The search concerns 10 crystals of space group Cmmm, of which one with a formation energy of -1.132 eV/atom (within 0.050 eV/atom) is wanted. Each formation energy is calculated separately with PBEsol in VASP 6.6.1. The mean atomic mass of each candidate is already known and is listed below.

| candidate | mean atomic mass (u) |
|---|---|
| Zr2HfPb3O9 | 75 |
| MoSeO4 | 40 |
| TiNi2IrSi8 | 49 |
| CaZn4Cu | 61 |
| HfNbAl6 | 54 |
| YScGa2N4 | 41 |
| ZrSi | 60 |
| CuIr | 128 |
| NbMo3 | 95 |
| Mn3Ni2Pt | 80 |

Earlier results for crystals of space group Cmmm indicate that a higher mean atomic mass mostly comes with a higher formation energy, and the candidates are chosen with this in mind.

As the first candidate, YScGa2N4 is calculated, and its formation energy comes out as -0.909 eV/atom.

This is too high, so a crystal with a lower mean atomic mass is taken next: MoSeO4, with 40 u. It gives -1.164 eV/atom.

The crystal sought is thus found after two runs.